Which of 9 films that contain zinc reaches an electron affinity of 3.8 eV within 0.1 eV? We answer this by calculating each candidate in turn with RPBE in SIESTA 5.4.2. A relaxation with PBEsol precedes these calculations and fixes the structures.

Each candidate already has a calculated band gap, shown in the table.

```
candidate,crystal structure,film,band gap (eV)
ZnHg4Se5(11-20),R3m,6.4 Å,1.331
ZnSnN2(11-20),P3m1,3.4 Å,1.098
Ti3Zn2O8(0001),R-3m,14.1 Å,2.297
ZnGeN2(010),P2_1/c,9.6 Å,1.689
Mg4ZnO5(001),Immm,14.9 Å,2.011
ZnCdHgTe3(100),Imm2,9.0 Å,1.481
MgZn3O4(010),Cm,6.5 Å,2.128
BaZnF4(110),Cmc2_1,4.0 Å,5.682
Mg5ZnO6(100),C2/m,12.7 Å,3.566
```

Earlier results for films that contain zinc show that those with a larger band gap mostly have a smaller electron affinity. This guides the choice of candidates. Our first calculation, on Mg5ZnO6(100), returns 1.2 eV. Too low. The next candidate, ZnSnN2(11-20), has a smaller band gap (1.098 eV) and yields 4.1 eV. A linear estimate from the last two results suggests a band gap of about 1.353 eV. Among those left, ZnHg4Se5(11-20) is closest with 1.331 eV. Its result is 3.8 eV. The search therefore ends with this crystal after three runs.